The question here is which biaxial strain in the (0001) plane sets the mean nearest-neighbour distance of Zn3SeS2 (P3m1) to 2.3517 Å, within 0.0020 Å, and we answer it with PBE+D3(BJ) calculations in SIESTA 5.4.2. Calculations are possible at -4.5, -3, -1.5 and 0 % and at no intermediate or further settings.

We start at -4.5 % and obtain 2.3263 Å. The current result is too low. It is known that stretching a crystal usually moves its atoms apart. The search accordingly steps to -1.5 %, where the value becomes 2.3515 Å. This lies within the tolerance of the target, so the search ends.